Which of these 14 crystals that contain nickel has a density of 9.841 g/cm³, give or take 0.300 g/cm³? We go through them one by one, computing the density with MACE-MPA-0 in MACE. To guide the choice, this is the mean atomic mass of every candidate, already known:

```
candidate      structure  mean atomic mass (u)
Mn2Co4NiPdO8        C2/m                 39.92
Ba2NiWO6           Fm-3m                 61.32
Al2Ni          CdI2 type                 37.55
Ni3Au2Sb2             Cm                116.22
Al3NiPtIr           P4mm                 87.82
Ni2SiGe             Pmm2                 54.53
ZrHfCo2Ni2Si4       C222                 61.73
Co2NiPt             C2/m                 92.91
Al7Ni               C2/m                 30.95
Ni2As              P-62m                 64.10
FeCoNi2              R3m                 58.04
Co3Ni3Si2Ge           Pm                 53.52
Al2CoNi             Imm2                 42.90
SrNiO2              Cmcm                 44.58
```

Among earlier results for crystals that contain nickel, those with a higher mean atomic mass mostly have a higher density, so that is what guides the choice here.

1. Beginning with Co2NiPt, we get a density of 12.452 g/cm³.
2. The result is too high, so a crystal with a lower mean atomic mass comes next: ZrHfCo2Ni2Si4, with a mean atomic mass of 61.73 u. It gives 7.539 g/cm³.
3. We're below the target, so we pick Al3NiPtIr, whose mean atomic mass of 87.82 u is higher. That gives 10.883 g/cm³.
4. We're above the target, so we pick Ni2As, whose mean atomic mass of 64.10 u is lower. That gives 8.425 g/cm³.

Let me sum up where we are. The rule behind the search, together with the results in hand, narrows the mean atomic mass of the crystal we need to the range from 64.10 u to 87.82 u. None of the remaining untried candidates sits inside it, so the search stops here. The closest value we saw was 10.883 g/cm³, and it belongs to Al3NiPtIr.